## Finding the strain along [001] under uniaxial stress that gives Si4GeSnN8 (Pm) a chosen transverse strain

For Si4GeSnN8 (Pm), which strain along [001] under uniaxial stress gives a transverse strain of 0.4 %? Within 0.1 % is close enough. Calculations with SevenNet-0 in SevenNet will tell. We can only run the calculations at -3, -1.5, +1.5 and +3 %.

We start at +3 %. The result is -0.9 %. So far the value is too low. Since a crystal that is stretched in one direction usually shrinks across it, the search moves to -1.5 %. The result is 0.4 %. The result falls within the tolerance. No further runs are needed.